Target: a density of 15.84 g/cm³ ± 0.40 g/cm³, sought among 13 crystals that contain ruthenium. Each candidate is a separate PBEsol calculation in the unnamed code.

Each candidate's mean atomic mass, known in advance, is as follows.

```
candidate             mean atomic mass (u)
NiRuSi4 (P4/mmm)                      45.4
CuRu (P3m1)                           82.3
Ba2TaRuO6 (Fm-3m)                     65.3
NiRu (P4/nmm)                         79.9
NbAl4Ru5 (P4/m)                       70.6
HoRu2Sn2 (I4/mmm)                    120.9
GaAgPtRu (F-43m)                     118.4
Sr2RuGeO6 (I4/m)                      44.5
Ni3RuSi3Ge (Pm)                       54.3
TiRu (P4/nmm)                         74.5
Pt3Ru (P4/mmm)                       171.6
AlGaCo2Cu2Ru2 (P4mm)                  68.0
AlRhRuW (P4mm)                       103.7
```

Among crystals that contain ruthenium, a higher mean atomic mass has mostly gone with a higher density in earlier results. The search used this as a guide.

Starting with AlGaCo2Cu2Ru2, the calculated density is 9.34 g/cm³. Too low. Moving to a higher mean atomic mass, the search takes HoRu2Sn2, at 120.9 u, which returns 9.51 g/cm³. To bring the value up, a candidate with a higher mean atomic mass is needed. Pt3Ru, whose mean atomic mass is 171.6 u, gives 19.53 g/cm³. The search was closed at this point. Its rule, together with the values found so far, narrows the mean atomic mass of the crystal sought to between 120.9 u and 171.6 u. None of the candidates still untried lies within that range, and the closest result remains Pt3Ru's, at 19.53 g/cm³.